In this protocol the minimum direct gap of 8 crystals that contain silicon is calculated one crystal after the other with optB86b-vdW in VASP until one of them reaches 1.317 eV within 0.100 eV. As a preliminary step, the crystal structures had been relaxed with PBEsol, and these structures were then used unchanged. Already available for every candidate is the mean atomic mass, listed in the following table.

| candidate | structure | mean atomic mass (u) |
|---|---|---|
| SiGeSeS3 | P1 | 46 |
| SiGe | wurtzite | 50 |
| SiC | P6_3mc | 20 |
| Ba2SiGeF12 | C2/m | 38 |
| Si7Ge3 | Imm2 | 41 |
| Ge2SiN4 | P2_1/m | 33 |
| OsSi | P2_13 | 109 |
| Cr2MoSi6 | C222 | 41 |

Since earlier results for crystals that contain silicon show a smaller minimum direct gap mostly accompanying a higher mean atomic mass, this relation serves as a guide in the search.

For SiGe, with which the search opens, the result is 0.488 eV. This is too low, so the next candidate should have a lower mean atomic mass. We choose Ba2SiGeF12, whose mean atomic mass is 38 u, and obtain 6.158 eV. From the last two results on a straight line, the target lies at about 48 u in mean atomic mass. The run on SiGeSeS3 (46 u) gives 2.135 eV. With the target set at 1.317 eV, the computed values and the rule behind the search indicate that the crystal sought should have a mean atomic mass somewhere between 46 u and 50 u. None of the untried candidates lies in that range, so the search ends after three runs. The result that came nearest was 2.135 eV, obtained for SiGeSeS3.